The question is which of the 10 crystals of space group Cm reaches a band gap of 0.91 eV within 0.04 eV. Each candidate gets its own calculation with optB88-vdW in CP2K. Before these calculations, all crystal structures had been relaxed with r2SCAN+rVV10.

The candidates and their known mean atomic mass are as follows:

| candidate | mean atomic mass (u) |
|---|---|
| Ta4Te5S3 | 121.5 |
| W2Mo2Te5Se2S | 115.6 |
| W2Te3Se | 138.2 |
| Ge2Sb4Te7Se | 114.6 |
| WMoTeSe3 | 107.4 |
| WMo3Te5S3 | 100.5 |
| Nb4Te5S3 | 92.2 |
| W4Te5S3 | 122.5 |
| W4Te5Se3 | 134.2 |
| W4TeSe7 | 118.0 |

Earlier results on crystals of space group Cm give a trend. Where the mean atomic mass is higher, the band gap is mostly larger. The choice of candidate follows it. The search starts with W2Mo2Te5Se2S. The result is 0.70 eV. The result lies below the target. Next is W4Te5S3, with a higher mean atomic mass of 122.5 u. It gives 0.78 eV. A straight line through the last two results reaches the target at a mean atomic mass near 133.7 u. The closest candidate still left is W4Te5Se3 (134.2 u), which gives 0.89 eV. This crystal is the one sought. No further candidates need checking.